For Fe4Co3Ni (Pmm2), we look for the biaxial strain in the (010) plane that brings the volume per atom to 11.526 Å³, allowing a deviation of 0.040 Å³, and we do so by running SevenNet-l3i5 calculations in SevenNet 0.13.0. In answering this, we are restricted to the settings at which a run can be made, namely -2, -1, 0, +1 and +2 %.

At 0 %, the first calculation gives a value of 11.143 Å³. To correct a value that is too low, we use the fact that stretching a crystal usually gives it more volume. It points to +1 % as the next setting, for which we find 11.344 Å³. By a linear estimate from the last two runs, the target should lie at about +1.9 %. The run at +2 %, the nearest setting available, gives 11.511 Å³. That falls within the tolerance, so no further runs are needed, and the search is complete after three runs.